### Identifying a crystal with a prescribed minimum direct gap among crystals of space group Pm that contain sulfur

To find a crystal among 16 crystals of space group Pm that contain sulfur whose minimum direct gap equals 0.561 eV within 0.050 eV, we calculated the minimum direct gap candidate by candidate using r2SCAN+rVV10 in the unnamed plane-wave code. The table below lists the volume per atom of each candidate, as known from earlier calculations.

| candidate | volume per atom (Å³) |
|---|---|
| GeSnSeS | 24.2 |
| Bi2Sb2Te3S3 | 29.8 |
| Sn4Te2SeS | 29.4 |
| CrMoSO5 | 16.7 |
| Th2SeS5 | 26.3 |
| Sb4Te4SeS | 31.0 |
| GaIn3Se3S | 27.3 |
| Sn4TeSeS2 | 27.5 |
| Al2Bi2Te3S3 | 26.9 |
| Ga2Bi2Te3S3 | 26.9 |
| Ge2Sn2Se3S | 24.8 |
| Pb4TeSeS2 | 29.6 |
| Ge2SeS | 22.5 |
| WMoSeS3 | 18.7 |
| CdSn5S6 | 23.7 |
| In2Bi2Te3S3 | 28.9 |

Earlier results for crystals of space group Pm that contain sulfur show that those with a larger volume per atom mostly have a smaller minimum direct gap, and this trend guided the choice among the candidates.

The initial calculation, for Bi2Sb2Te3S3, gives 0.228 eV. This is below the target, so we turned to a crystal with a smaller volume per atom, namely Al2Bi2Te3S3 (26.9 Å³), which gives 0.764 eV. A straight line through the last two results puts the target at a volume per atom of about 28.0 Å³. Of those left, Sn4TeSeS2 comes nearest (27.5 Å³), and it gives 0.950 eV. The result for Sn4TeSeS2 did not follow the expected trend and moved away from the target, a reminder that the volume per atom is not all that matters. The search went on from there. As the value lies above the target, the search continued with Sn4Te2SeS, which has a larger volume per atom of 29.4 Å³ and gives 0.853 eV. As the value lies above the target, the search continued with Pb4TeSeS2, which has a larger volume per atom of 29.6 Å³ and gives 0.575 eV. The crystal thus meets the target of 0.561 eV within the tolerance and is the one the search was aimed at.